This section describes how I searched for the pressure at which the shortest interatomic distance of EuO (rock salt) equals 2.532 Å within 0.003 Å, with calculations at the r2SCAN level in the unnamed code. Only -2, -1, 0, 0.3, 0.7, 1.5, 3, 5, 7.5 and 10 GPa can be used as settings.

The first run, at 0 GPa, gives 2.523 Å.

At this point the result was too low. It is known that pressure usually brings the atoms closer together, so the next run used -1 GPa and gave 2.532 Å.

The value is within the tolerance, so the search was complete after two runs.